### The biaxial strain in the (0001) plane at which SiGe5N8 (R-3m) attains a specified density

This brief records a search for the biaxial strain in the (0001) plane that brings the density of SiGe5N8 (R-3m) to 5.695 g/cm³, to within 0.030 g/cm³, using PBE as implemented in Quantum ESPRESSO 7.5. Only the settings -3, -1.5, 0, +1.5 and +3 % are accessible to the calculations.

At -1.5 %, the initial calculation yields 6.171 g/cm³. At this stage the result is too high. It is known that stretching a crystal usually lowers its density. The search therefore moves to +1.5 %, where the value is 5.859 g/cm³. A linear estimate from the last two results places the target near +3.1 %. At +3 %, the closest setting available, the value is 5.710 g/cm³. The value is sufficiently close to the target of 5.695 g/cm³, and the search is complete after three runs.